**Crystals of space group C2/m screened by effective hole mass**

Starting from 12 crystals of space group C2/m, candidates were calculated one by one with PBE in VASP to find one with an effective hole mass of 0.85 mₑ, within 0.05 mₑ.

Before the search, the minimum direct gap of each candidate was already known from earlier calculations:

```
candidate  minimum direct gap (eV)
Pb6S5O                       0.389
YSc2Al3N6                    0.842
YAl3N4                       2.199
NaAg4I5                      1.336
Ag2CO3                       0.523
Rb2MoO4                      4.483
Mg5SnO6                      1.328
LaLuTl2S4                    1.772
Ca2SnPbO6                    1.067
YSc6InN8                     0.427
La4Y2O9                      4.039
SiGe3O8                      1.887
```

Earlier results for crystals of space group C2/m showed that those with a larger minimum direct gap mostly had a larger effective hole mass. This guided the choice of candidates.

LaLuTl2S4 was taken as the first candidate. Its effective hole mass was 0.41 mₑ. Since the value was too low, YAl3N4 was calculated next, as its minimum direct gap of 2.199 eV was larger. The result was 0.53 mₑ. The value fell short of the target, so the search moved to a larger minimum direct gap, taking La4Y2O9 (4.039 eV). It gave 1.66 mₑ. No crystal was found. Over three runs, the computed values, together with the search rule, narrowed the expected minimum direct gap to the range from 2.199 eV to 4.039 eV. No untried candidate lay in this range. The closest computed value was 0.53 mₑ, for YAl3N4.